This section follows a search through 12 crystals of space group R-3c for a band gap of 4.855 eV, with a tolerance of 0.200 eV, where each candidate was calculated in turn with LDA in GPAW. Before these calculations, all structures were relaxed with PBE. The following table gives the known mean atomic mass of each candidate.

```
candidate  mean atomic mass (u)
LiBiO3                       53
Fe2S3                        42
YAlO3                        33
Al5Mo                        38
InBO3                        35
MgCO3                        17
YCrO3                        38
Fe2O3                        32
ZnWO3                        59
AlInO3                       38
Al5Ru                        39
Al2O3                        20
```

For crystals of space group R-3c, previous results indicate that the band gap is mostly smaller when the mean atomic mass is higher, and the search made use of this.

1. The first calculation, for Al5Mo, gives a band gap of 0.000 eV.
2. To raise the value, the search moves to a lower mean atomic mass and takes MgCO3 (17 u), which gives 4.821 eV.

This crystal meets the target within the tolerance and ends the search.